We want the mean nearest-neighbour distance of Li2MgGe2Sn (R3m) to be 2.6860 Å, give or take 0.0010 Å. The setting we change is the biaxial strain in the (0001) plane. Each run is a PET-MAD-S 1.6 calculation in UPET. Pick from -0.8, 0, +0.8 and +1.6 %. Those are the only settings we can run.

First run: at +0.8 %, we get 2.6779 Å.

With the value too low, we look to what we know: stretching a crystal usually moves its atoms apart. This points to +1.6 %, which gives 2.6865 Å. That falls within the tolerance. We are done after two runs.